Among 12 single layers, the target is an electron affinity of 5.0 eV to within 0.1 eV. Calculations use PBEsol in VASP 6.6.1 and treat one candidate at a time. Values of band gap from earlier calculations are available for all candidates and are shown in the following table.

| candidate | band gap (eV) |
|---|---|
| CdHgBr4 | 2.2 |
| ZrTiSn2Se8 | 0.4 |
| GeSnSb4Te4Se4 | 0.2 |
| K2O | 0.6 |
| InI3 | 1.8 |
| GeC | 2.1 |
| HfPtSnSe6 | 0.7 |
| Al6Se5S | 2.0 |
| Bi2Sb4Se9 | 0.5 |
| Al4Se3S | 2.0 |
| HfSnO3 | 3.4 |
| SbPO4 | 4.4 |

For single layers, earlier results indicate that the electron affinity is mostly smaller where the band gap is larger. The choice of candidates follows this trend.

Candidate 1, Al6Se5S, yields 4.0 eV. Since the value is below the target, the next candidate has a smaller band gap: HfPtSnSe6 at 0.7 eV, giving 4.8 eV. A straight line through the last two results puts the target at a band gap of about 0.4 eV. Of the remaining crystals, ZrTiSn2Se8 comes nearest (0.4 eV) and gives 5.5 eV. A linear estimate from the last two results points to a band gap near 0.6 eV. The closest remaining candidate is K2O, at 0.6 eV, with 1.1 eV. Too low. Next is Bi2Sb4Se9, whose band gap is smaller at 0.5 eV. Result: 5.0 eV. This crystal meets the target of 5.0 eV, and the search stops here.